### Finding the pressure that gives SrTiO3 (cubic perovskite) the wanted maximum zone-centre phonon frequency without LO shift

The goal is a maximum zone-centre phonon frequency without LO shift of 539.86 cm⁻¹ for SrTiO3 (cubic perovskite), within 2.00 cm⁻¹. We change the pressure and calculate the maximum zone-centre phonon frequency without LO shift with r2SCAN, using the unnamed plane-wave code. You can run the calculation at 0, 1.5, 3 and 4.5 GPa, but at no other setting.

We start at 0 GPa. The result is 535.25 cm⁻¹. The first run used the setting at one end of the range, and its value is too low. Only settings on one side are left. The next run uses 3 GPa. It gives 551.30 cm⁻¹.

A straight line through the last two points crosses the target near 0.9 GPa. The closest setting we can run is 1.5 GPa. It gives 543.26 cm⁻¹. The search ends without a match. The results for 0 GPa and 1.5 GPa enclose 539.86 cm⁻¹, but both miss the tolerance. We report 1.5 GPa, which gives 543.26 cm⁻¹. A straight line between the two points gives roughly 0.9 GPa.

Here are all the runs, listed in the order in which they were done.

| pressure (GPa) | max. phonon at Γ, no LO shift (cm⁻¹) |
|---|---|
| 0 | 535.25 |
| 3 | 551.30 |
| 1.5 | 543.26 |